This memo describes a search among 10 single layers for a crystal whose electron affinity is 5.20 eV, within 0.07 eV. Each candidate is calculated in turn with PBEsol+D3 in GPAW. From earlier calculations, the mean nearest-neighbour distance is already known for each candidate. The values are as follows.

| candidate | mean nearest-neighbour distance (Å) |
|---|---|
| ZnO | 1.9875 |
| SnSe2 | 2.7017 |
| GaInSeS | 2.4892 |
| InS | 2.5084 |
| GaN | 1.8729 |
| SnS2 | 2.5635 |
| GaTe | 2.5364 |
| SnO | 2.2181 |
| CdCl2 | 2.6163 |
| CdI2 | 2.9612 |

For single layers, earlier results indicate that the electron affinity is mostly larger where the mean nearest-neighbour distance is larger. The choice of candidates follows this trend. Starting with GaInSeS, the calculated electron affinity is 4.39 eV. That is too low. A candidate with a larger mean nearest-neighbour distance is needed, so SnSe2 (2.7017 Å) comes next and gives 5.20 eV. With this result, the search for a crystal near 5.20 eV is complete.